For HgPt3 (Cu3Au type), the thickness of a film with (111) faces is sought at which the density of states near the Fermi level equals 1.018 states/eV per atom within 0.004 states/eV per atom. The search uses r2SCAN as implemented in VASP 6.6.1. Runs may be carried out at 4.6, 6.9, 9.2 and 11.5 Å, and at no other settings.

The search begins at 6.9 Å, where the value is 1.030 states/eV per atom. That is too high, but which way to go is not yet known from one run. A trial at 4.6 Å gives 1.243 states/eV per atom.

The last step went the wrong way, so the next run is at 11.5 Å, on the other side. It gives 0.956 states/eV per atom. Since the target falls between the values at 6.9 Å and 11.5 Å, a run at 9.2 Å, which sits between them, comes next. This gives 1.019 states/eV per atom. This falls within tolerance, so the search is complete after four runs.